Selecting from crystals of space group Pmm2 by their formation energy

The aim is to find, among 15 crystals of space group Pmm2, a crystal whose formation energy is -1.73 eV/atom within 0.08 eV/atom. We calculate one candidate after another, using PBE in CP2K.

The table below gives the mean nearest-neighbour distance for each candidate, as obtained in earlier calculations.

```
candidate     mean nearest-neighbour distance (Å)
Zn3CdTe2SeS                                  2.53
Ti2NbVSi4                                    2.57
Hf3TiSe8                                     2.57
TaNb3Bi2As2                                  2.73
YHf2Nb                                       3.08
SiGe3O8                                      1.85
Ge8Te3Se3S2                                  2.63
YCuTeO                                       2.30
YScAlInN4                                    2.21
AlGa2InAs2N2                                 2.18
PtIrWMo                                      2.75
VGeSnC                                       2.15
ZrTiPb2O6                                    2.05
GeSn2Pb                                      2.80
Al3Ir                                        2.67
```

Previous results for crystals of space group Pmm2 point to a simple trend, in which those with a larger mean nearest-neighbour distance mostly also have a higher formation energy. The choice of candidates follows this trend.

YHf2Nb goes first, with a formation energy of 0.22 eV/atom. The result is above the target, so we pick a crystal with a smaller mean nearest-neighbour distance. YCuTeO, at 2.30 Å, gives -1.49 eV/atom. A straight line through the last two results puts the target at a mean nearest-neighbour distance of about 2.19 Å. Of the candidates left, AlGa2InAs2N2 comes nearest (2.18 Å), and it gives -0.15 eV/atom. The rule of thumb fails for AlGa2InAs2N2, whose result lies further from the target. So the mean nearest-neighbour distance is not all that counts. We continue. To bring the result down, we choose SiGe3O8, whose mean nearest-neighbour distance is smaller at 1.85 Å. The calculation gives -1.73 eV/atom. With this result inside the tolerance, the search has found its crystal after four runs.